Which of 9 crystals that contain gallium has a minimum optical phonon frequency of 51.3 cm⁻¹, within 2.0 cm⁻¹? The minimum optical phonon frequency is calculated with PBE in the unnamed code, one candidate at a time.

Here are the volumes per atom of all candidates, taken from earlier calculations.

\begin{tabular}{lrr}
\hline
candidate & structure & volume per atom (Å³) \\
\hline
YGaIn2O6 & P-6m2 & 13.6 \\
Ga2InAs3 & Imm2 & 25.6 \\
Ga2AsP & P3m1 & 22.2 \\
Ga3As2P & I-4m2 & 22.7 \\
GaAlN2 & Cm & 11.2 \\
GaB2Sb2As & P3m1 & 20.2 \\
GaInSbAs3 & P3m1 & 28.7 \\
ZnGaCu2 & P4/mmm & 13.4 \\
Ga3Bi2P & Imm2 & 28.7 \\
\hline
\end{tabular}

In previous results for crystals that contain gallium, the minimum optical phonon frequency is mostly lower when the volume per atom is larger. That trend guides which candidate to try. The first candidate is ZnGaCu2, with a minimum optical phonon frequency of 90.6 cm⁻¹. Too high, so a larger volume per atom is wanted next. GaB2Sb2As, with 20.2 Å³, gives 48.8 cm⁻¹. The result is too low. We move to a crystal with a smaller volume per atom, YGaIn2O6 (13.6 Å³), which gives 53.1 cm⁻¹. That matches the target 51.3 cm⁻¹ within the tolerance, and the search ends after three runs.